## Finding the biaxial strain in the (110) plane that gives GaAlP2 (P-4m2) its wanted phonon-limited hole mobility at 300 K in the strained plane

This search asks at which biaxial strain in the (110) plane GaAlP2 (P-4m2) reaches a phonon-limited hole mobility at 300 K in the strained plane of 355.34 cm²/(V s), within 10.00 cm²/(V s). Quantum ESPRESSO with PBEsol supplies the values. The mobility also draws on other calculations: HSE06 bands from VASP, and GGA electron–phonon couplings from Quantum ESPRESSO. Only the settings 0, +1.2, +2.4 and +3.6 % are available for a run, and the search stays within them.

We start at 0 % and obtain 132.22 cm²/(V s).

The search starts at the end of the available range, but the value there is too low. As a result, every remaining candidate lies on one side, and +2.4 % comes next. It yields 307.03 cm²/(V s).

Drawing a straight line through the last two results, we expect the target at about +3.1 %. The closest setting we can use is +3.6 %, which yields 357.23 cm²/(V s).

That is close enough to the target of 355.34 cm²/(V s), and the search ends here.

We now gather the runs described so far into one table, keeping the order in which they are carried out.

| strain (%) | phonon-limited hole mobility at 300 K in the strained plane (cm²/(V s)) |
|---|---|
| 0 | 132.22 |
| 2.4 | 307.03 |
| 3.6 | 357.23 |